At which pressure does the volume per atom of NiPt (P4/mmm) come to 12.70 Å³, to within 0.03 Å³? We answer this question with WC calculations in GPAW. Runs may be carried out at 0, 4, 8 and 16 GPa, and at no other settings.

The calculation at 0 GPa, our starting point, gives 12.87 Å³. As the value found so far is too high and pressure lowers the volume per atom, the search continues with 8 GPa. The result at this setting is 12.50 Å³.

A linear estimate from the last two results places the target near 3.7 GPa. We therefore run at 4 GPa, the nearest setting available, and obtain 12.68 Å³. This lies within the tolerance of the target, and the search ends here after three runs.